Let us find, among 9 crystals of space group Amm2 that contain germanium, one whose formation energy is -0.3421 eV/atom within 0.0300 eV/atom. We calculate the candidates one by one with PBEsol in Quantum ESPRESSO. The table below lists the volume per atom of each candidate, known from earlier calculations.

```
candidate     volume per atom (Å³)
WMoSi3Ge                    13.677
Nb2Mo2Si5Ge3                14.407
CdGeP2                      22.657
MnNi2Pd3Ge3                 13.734
HfTiGe2                     16.913
Au2GeCO                     14.416
VMoSi3Ge                    13.324
Ge7C                        19.872
SiGe7                       22.394
```

To choose the next candidate, we use a trend from earlier results for crystals of space group Amm2 that contain germanium: where the volume per atom is larger, the formation energy is mostly higher too. We start with Au2GeCO, which gives 0.3990 eV/atom. Since the result exceeds the target, the next candidate has a smaller volume per atom. This is WMoSi3Ge (13.677 Å³), which gives -0.4111 eV/atom. The last two results define a straight line that meets the target at a volume per atom of around 13.740 Å³. The nearest remaining crystal is MnNi2Pd3Ge3 (13.734 Å³), which gives -0.3358 eV/atom. This crystal meets the target, and we have found it after three runs.